From a pool of 9 films with (0001) faces, one candidate at a time is calculated with LDA in CP2K, with the goal of finding an ionisation energy of 7.0 eV to within 0.1 eV. The crystal structures had previously been relaxed with PBEsol. Previously computed values of the band gap are collected for all candidates in the following table.

| candidate | crystal structure | film | band gap (eV) |
|---|---|---|---|
| AlGaO3(0001) | R-3 | 17.7 Å | 3.73 |
| Ge3N4(0001) | P6_3/m | 6.2 Å | 1.20 |
| Y2O3(0001) | R-3c | 12.5 Å | 2.46 |
| GaInO3(0001) | R-3 | 18.8 Å | 1.61 |
| Si3N4(0001) | P6_3/m | 7.3 Å | 1.88 |
| In2S3(0001) | R-3c | 8.8 Å | 1.63 |
| InCu3O2(0001) | R-3m | 13.0 Å | 0.31 |
| K3Sb(0001) | P6_3/mmc | 5.3 Å | 0.52 |
| Sc2O3(0001) | P-3m1 | 22.2 Å | 3.52 |

Previous results for films with (0001) faces reveal a positive correlation: those with a larger band gap mostly exhibit a higher ionisation energy. This informs the order of evaluation.

For the first candidate, GaInO3(0001), the calculated ionisation energy is 6.7 eV. Since the result lies below the target, the next candidate should have a larger band gap. The choice is Si3N4(0001) (1.88 eV), giving 6.2 eV. Si3N4(0001) does not follow the expected trend, as its result lies further from the target. Evidently the band gap is not decisive on its own, and further candidates are calculated. Since the result lies below the target, the next candidate should have a larger band gap. The choice is Y2O3(0001) (2.46 eV), giving 3.8 eV. The result for Y2O3(0001) moved away from the target, contrary to the rule of thumb, indicating that the band gap alone does not determine the outcome. The search therefore continues. With the value too low, a larger band gap is sought, and AlGaO3(0001) (3.73 eV) is selected. It returns 7.0 eV. Agreement with 7.0 eV is achieved within the tolerance, identifying this crystal as the one sought.